This section searches 13 crystals with the cubic perovskite structure for a transverse speed of sound of 3.68 km/s ± 0.10 km/s. Calculations use PBEsol in ABINIT 10.8.3, one candidate at a time.

Earlier calculations give the following mean nearest-neighbour distance for each candidate.

| candidate | mean nearest-neighbour distance (Å) |
|---|---|
| SrTiO3 | 2.105 |
| KSnF3 | 2.519 |
| CsPbF3 | 2.608 |
| RbSnF3 | 2.531 |
| MgAgF3 | 2.121 |
| KMgF3 | 2.164 |
| BaLiF3 | 2.146 |
| NaMgF3 | 2.118 |
| ZrGeO3 | 2.213 |
| CaLiH3 | 1.937 |
| SrHfO3 | 2.216 |
| ZrSnO3 | 2.235 |
| SrSnO3 | 2.201 |

Among crystals with the cubic perovskite structure, a larger mean nearest-neighbour distance has mostly gone with a lower transverse speed of sound in earlier results, and the search uses this. The search starts with RbSnF3, which gives 1.90 km/s. Below target. A candidate with a smaller mean nearest-neighbour distance is taken: SrHfO3, mean nearest-neighbour distance = 2.216 Å, giving 3.71 km/s. This crystal fits the search, which ends after two runs.